## Finding the thickness of a hydrogen-capped film with (001) faces that sets the band gap of Ge (diamond)

This search looks for the thickness of a hydrogen-capped film with (001) faces at which Ge (diamond) has a band gap of 1.07 eV, within 0.04 eV. Each run uses PBEsol in VASP. Runs are available only at 5.7, 7.1, 8.5 and 10 Å.

The first setting is 8.5 Å. It gives 1.16 eV. This is above the target. A second run at 7.1 Å is needed to see the trend. It gives 1.44 eV.

The direction was wrong. At 10 Å, on the other side, the result is 1.05 eV. This is within the tolerance of the target, so the search stops.